Calculations with optB88-vdW in CP2K 2026.2 search 14 crystals of three elements for a formation energy of -0.8987 eV/atom, within 0.0700 eV/atom. One candidate is calculated at a time.

For all candidates, the mean atomic mass is known in advance. The values are as follows.

```
candidate,structure,mean atomic mass (u)
La2AlSi,Amm2,83.22
Al5CuSe8,F-43m,59.30
Sc2AlSb3,P-6m2,80.36
TaMoN2,P-6m2,76.23
WMo3S8,Imm2,60.68
Sc2Te2Se,R-3m,84.82
CaSiTe3,R3m,90.19
Zn4TeS3,P-43m,60.66
PdTeSe,P3m1,104.33
HfSeS,P2_1/m,96.51
ReMo3Te8,Pmm2,124.57
BaGeCl4,P4/nmm,58.63
Y2CdS4,spinel,59.78
Hf2SnS6,C2/m,74.23
```

The search was guided by earlier results for crystals of three elements. In these, the formation energy is mostly higher where the mean atomic mass is higher.

The first calculation, for WMo3S8, gives -1.0712 eV/atom.

This falls short of the target. Hf2SnS6 is chosen next, since its mean atomic mass of 74.23 u is higher. The result is -1.3782 eV/atom.

The value for Hf2SnS6 moved away from the target, against expectation. The mean atomic mass is therefore not the whole story. The search goes on. Since the value is too low, CaSiTe3 is tried next for its higher mean atomic mass of 90.19 u. It gives -0.4302 eV/atom.

A straight line through the two latest results points to a mean atomic mass near 82.30 u. La2AlSi has a mean atomic mass of 83.22 u, the closest among those left. The result is -0.5938 eV/atom.

A straight line through the last two results puts the target at a mean atomic mass of about 70.23 u. Of the remaining candidates, TaMoN2 comes nearest, with 76.23 u. It gives -0.9600 eV/atom.

This crystal is the one sought. The search needed five runs in total.